# Searching crystals that contain indium for a given band gap

Question: which of 15 crystals that contain indium has a band gap of 0.82 eV, within 0.05 eV? The band gap is calculated with LDA in CP2K, one candidate at a time. Before these calculations, each structure was relaxed with r2SCAN. Each candidate's mean atomic mass, known in advance, is given below.

| candidate | mean atomic mass (u) |
|---|---|
| Sc2InN3 (Immm) | 41 |
| Al3In3Sb4N2 (P3m1) | 78 |
| Sc3Ga3In2N8 (Pm) | 43 |
| In2CuSnO6 (P-6m2) | 51 |
| Sc4AlInN6 (C2/m) | 34 |
| Al3InBi3As (Cm) | 112 |
| Al2GaInN4 (P-6m2) | 37 |
| GaInAsP (R3m) | 73 |
| GaInTeSe (Ima2) | 98 |
| ScInN2 (Cm) | 47 |
| InNi (CsCl type) | 87 |
| Al3In3PN5 (P3m1) | 44 |
| YGaIn2N4 (Pm) | 56 |
| InAlN2 (I-42d) | 42 |
| ScIn3N4 (Pm) | 56 |

The choice uses a trend from earlier results for crystals that contain indium: where the mean atomic mass is higher, the band gap is mostly smaller.

1. GaInAsP is calculated first and gives 0.00 eV.
2. Since the value is too low, the next candidate has a lower mean atomic mass: Sc2InN3, with 41 u. Result: 1.02 eV.
3. By a straight line through the last two points, the target lies near a mean atomic mass of 47 u. ScInN2, with 47 u, comes closest and gives 0.83 eV.

This is the crystal sought, and the search stops here after three runs.